## Screening crystals of space group P-62m for a chosen elastic constant C12

The question is which of 10 crystals of space group P-62m has an elastic constant C12 of 392.8 GPa within 5.0 GPa. To answer it, we calculate the elastic constant C12 with MACE-MPA-0 in MACE, taking the candidates one by one. Before starting, we list the mean nearest-neighbour distance of each candidate, which is known from earlier calculations.

| candidate | mean nearest-neighbour distance (Å) |
|---|---|
| Ti3Co3SiGe2 | 2.45 |
| Pt6SiGe2 | 2.50 |
| Zr3Al3NiCu2 | 2.59 |
| TiNiSi | 2.43 |
| AlFe6Ge2 | 2.46 |
| Ta2MoN3 | 2.04 |
| Pd6SiGe2 | 2.52 |
| TiPdSi | 2.52 |
| Cu2Si | 2.50 |
| FeMoB | 2.23 |

Our choice is guided by earlier results for crystals of space group P-62m, in which a larger mean nearest-neighbour distance mostly went along with a lower elastic constant C12.

Our first choice is TiNiSi, for which we obtain 101.3 GPa. To raise the result, a candidate with a smaller mean nearest-neighbour distance is selected: Ta2MoN3 (2.04 Å), giving 391.9 GPa. This crystal thus meets the target of 392.8 GPa within the tolerance, and the search is complete after two runs.